## Tuning the mean nearest-neighbour distance of In (I4/mmm) by means of the share of In replaced by Ag

At what share of In replaced by Ag does the mean nearest-neighbour distance of In (I4/mmm) reach 2.93 Å, to within 0.02 Å? This is answered with a series of PBE calculations in VASP 6.6.1. Calculations can be carried out only at 0, 25, 50, 75 and 100 %, so any answer is restricted to these settings.

A first calculation at 25 % returns 3.25 Å.
The value is above the target. With only one point, the direction is not yet known, so the next run is at 75 %, giving 2.98 Å.
The last step went the right way but not far enough, so the next run is at 100 %. It gives 2.93 Å.
As this falls within the tolerance, the search is complete after three runs.